Calculations with PBEsol in VASP 6.6.1 serve to find the biaxial strain in the (110) plane that brings the in-plane stress of NbP (I4_1md) to 3.827 GPa, to within 0.700 GPa. Calculations are available only at -1.5, -0.75, +0.75 and +1.5 %, so the answer must be chosen from these settings.

The first run, at +1.5 %, gives 6.476 GPa. The value so far is too high. Since more stretching needs more tensile stress, the next run uses +0.75 %, which gives 3.344 GPa. The result is within the tolerance, which ends the search after two runs.